Search over share of Zr replaced by Nb for a wanted mean nearest-neighbour distance in ZrC (rock salt)

Runs with PBEsol in Quantum ESPRESSO are to find the share of Zr replaced by Nb at which the mean nearest-neighbour distance of ZrC (rock salt) is 2.224 Å, within 0.005 Å. Runs are possible only at 0, 25, 50, 75 and 100 %.

At 75 % the result is 2.249 Å. Too high, and the direction is not yet known, so a second run at 50 %: 2.269 Å. The step went the wrong way, so next is 100 % on the other side: 2.224 Å. The target of 2.224 Å is met within tolerance, so the search stops here.